This section determines which strain along [010] under uniaxial stress brings the mean nearest-neighbour distance of RuAs2 (Pnnm) to 2.445 Å within 0.002 Å, using PBEsol in VASP. Calculations are available only at -1.5, -0.75, 0, +0.75 and +1.5 %.

The search starts at +1.5 %, where the result is 2.457 Å.

So far the value is too high. It is known that stretching a crystal usually moves its atoms apart. The next run accordingly used +0.75 % and obtained 2.446 Å.

The value falls within the tolerance, which ends the search after two runs.